My aim was to find the pressure for which the lattice parameter c of CO2 (P3_221) comes to 4.594 Å with an accuracy of 0.002 Å. I did this with PBEsol in VASP. My calculations are limited to the settings 0, 2.5, 5, 7.5 and 10 GPa.

For a starting point I chose 2.5 GPa. This gave 4.581 Å.

The value so far was too low. Since pressure usually shortens the lattice parameters, I moved to 0 GPa, which gave 4.593 Å. At 0 GPa I got 4.593 Å, which meets the target, so the search ended here after two runs.